At which biaxial strain in the (001) plane does the minimum direct gap of AlGaInP3 (Imm2) come to 1.36 eV, within 0.01 eV? Calculations with PBE, run in VASP, are used to answer this. Only the settings -2, -1, 0, +1 and +2 % can be used for runs.

At +1 %, the first result is 1.31 eV. This lies below the target. For a second point, the run at 0 % gives 1.36 eV. This is within the tolerance of the target, and the search ends.